Mean nearest-neighbour distance of HfTiSi2 (P2_1/m) as a function of biaxial strain in the (100) plane

The aim is to find the biaxial strain in the (100) plane at which HfTiSi2 (P2_1/m) has a mean nearest-neighbour distance of 2.531 Å, within 0.001 Å. The mean nearest-neighbour distance is calculated with PBEsol in SIESTA. Calculations are available only at 0, +1, +2 and +3 %.

We start at 0 %, which gives 2.521 Å. Given that stretching a crystal usually moves its atoms apart and that the present value is too low, the next run uses +1 %. Its result is 2.532 Å. This run is within the tolerance, and the search concludes after two runs.